Which of 10 crystals that contain iron has a density of 13.68 g/cm³, within 0.30 g/cm³? We calculated the density with PBEsol in VASP, one candidate at a time.

The candidates and their previously known mean atomic mass are as follows.

<table>
<tr><th>candidate</th><th>structure</th><th>mean atomic mass (u)</th></tr>
<tr><td>MnGaFeBi</td><td>Pmn2_1</td><td>97.37</td></tr>
<tr><td>Sr2FeBiO6</td><td>Fm-3m</td><td>53.61</td></tr>
<tr><td>Y3Sc3FeSb2</td><td>Amm2</td><td>77.88</td></tr>
<tr><td>AlFe3AuB7</td><td>Pm</td><td>38.93</td></tr>
<tr><td>FeCo3Ni2</td><td>P3m1</td><td>58.34</td></tr>
<tr><td>FeCoPt6</td><td>I4/mmm</td><td>160.66</td></tr>
<tr><td>Fe3Co</td><td>Pmm2</td><td>56.62</td></tr>
<tr><td>Fe13Si3</td><td>Pm-3m</td><td>50.64</td></tr>
<tr><td>Fe2NiRu</td><td>P2/m</td><td>67.86</td></tr>
<tr><td>Fe2TeO</td><td>R-3m</td><td>63.82</td></tr>
</table>

For crystals that contain iron, earlier results indicate that the density is mostly higher where the mean atomic mass is higher. The search made use of this relation. We began with Fe13Si3, for which the density is 7.90 g/cm³. As the result falls short of the target, we turned to a crystal with a higher mean atomic mass, namely MnGaFeBi (97.37 u), which yields 9.85 g/cm³. Since the result is too low, FeCoPt6, whose mean atomic mass is higher at 160.66 u, was calculated next, giving 18.83 g/cm³. The search concluded without a match. On the basis of the results obtained and the rule that guided the selection, the desired crystal should have a mean atomic mass between 97.37 u and 160.66 u, but none of the untried candidates falls within this interval. The closest result was that of MnGaFeBi, at 9.85 g/cm³.